### Finding a crystal with a chosen minimum direct gap among crystals that contain yttrium

I searched 9 crystals that contain yttrium for a minimum direct gap of 0.8 eV, allowing 0.2 eV either way, calculating one candidate at a time with PW91 in Quantum ESPRESSO.

From earlier calculations I already have the mean nearest-neighbour distance of every candidate. They are listed here:

| candidate | mean nearest-neighbour distance (Å) |
|---|---|
| YN (rock salt) | 2.45 |
| YAlO3 (R-3c) | 1.98 |
| YAlN2 (P4/mmm) | 2.30 |
| Ba2YNbO6 (Fm-3m) | 2.23 |
| Y2O3 (P-3m1) | 2.28 |
| YNiBi (half-Heusler) | 2.81 |
| YTaO4 (P-4m2) | 2.10 |
| YSc2InN4 (Pmm2) | 2.28 |
| Y3BePS4 (P-43m) | 2.38 |

I chose candidates using a trend from earlier results for crystals that contain yttrium. Within this group, a larger mean nearest-neighbour distance is mostly accompanied by a smaller minimum direct gap.

I started with YAlO3, whose minimum direct gap came out as 5.1 eV.

That is too high, so I moved to a crystal with a larger mean nearest-neighbour distance: Y3BePS4, at 2.38 Å. It gave 1.7 eV.

Following a straight line through the last two results leads to a mean nearest-neighbour distance of about 2.49 Å. I ran YN, the nearest remaining candidate at 2.45 Å, and obtained 0.6 eV.

With this result within the tolerance, the search is over after three runs, and this is the crystal I was after.